**Matching an extinction coefficient at 193 nm specification within crystals with the cubic perovskite structure**

This memo reports a search among 12 crystals with the cubic perovskite structure for one with an extinction coefficient at 193 nm of 0.9, to within 0.1. Candidates are calculated one after another with r2SCAN using VASP 6.6.1.

Below are the candidates with their band gap, obtained in earlier calculations.

\begin{tabular}{lr}
\hline
candidate & band gap (eV) \\
\hline
PrGaO3 & 0.0 \\
TiGeO3 & 2.4 \\
HfPbO3 & 2.9 \\
TiPbS3 & 0.0 \\
NaCdF3 & 3.2 \\
YAlO3 & 3.4 \\
KCdF3 & 3.8 \\
GeSiO3 & 2.8 \\
PbTiO3 & 1.9 \\
RbCdF3 & 3.9 \\
BaMoO3 & 0.0 \\
CsCdF3 & 4.1 \\
\hline
\end{tabular}

For crystals with the cubic perovskite structure, earlier results link a larger band gap to a lower extinction coefficient at 193 nm in most cases. The choice of candidates follows that trend.

1. A first calculation for RbCdF3 returns 0.2.
2. With the result too low, the search moves to TiGeO3, whose band gap is 2.4 eV, a smaller value. It yields 2.5.
3. Linear estimate from the last two results: a band gap of about 3.4 eV. The closest candidate left is YAlO3, at 3.4 eV, which yields 1.3.
4. The next choice follows a straight line through the last two results, which reaches the target at a band gap near 3.7 eV. Nearest remaining is KCdF3 (3.8 eV), with 0.3.

Search status: closed without a match. Based on the results so far and the rule guiding the search, the wanted crystal should have a band gap between 3.4 eV and 3.8 eV. None of the untried candidates falls in that range. The closest result was that of YAlO3, at 1.3.